**Matching a desired band gap within crystals of space group Cm**

A crystal with a band gap of 1.012 eV, within 0.050 eV, is sought among 10 crystals of space group Cm. One candidate at a time is calculated with PBE in SIESTA. The formation energy of each candidate is known from earlier calculations. The values are listed below.

```
candidate   formation energy (eV/atom)
GaIn5N6                          -0.10
NbW2Si5Ge                        -0.33
ScGa3O6                          -2.20
TaW2Si5Ge                        -0.30
ZrSi5Ge4C2                        0.14
Si3Sn2C5                          0.28
VW2Si5Ge                         -0.31
In8AsP7                          -0.23
MgMnSO                           -1.37
AlGa5P6                          -0.44
```

Among crystals of space group Cm, a higher formation energy mostly goes with a smaller band gap. This is known from earlier results. We use it to choose the next candidate.

Candidate 1 is In8AsP7. Its band gap is 0.374 eV. The value lies below the target. The next choice is NbW2Si5Ge, with a lower formation energy of -0.33 eV/atom. It gives 0.000 eV. The result for NbW2Si5Ge moved away from the target, against the rule of thumb. The formation energy is therefore not all that counts. Since the value is too low, MgMnSO is taken next for its lower formation energy of -1.37 eV/atom. The result is 1.060 eV. This crystal is the one that was sought. Its value matches the target of 1.012 eV within the tolerance.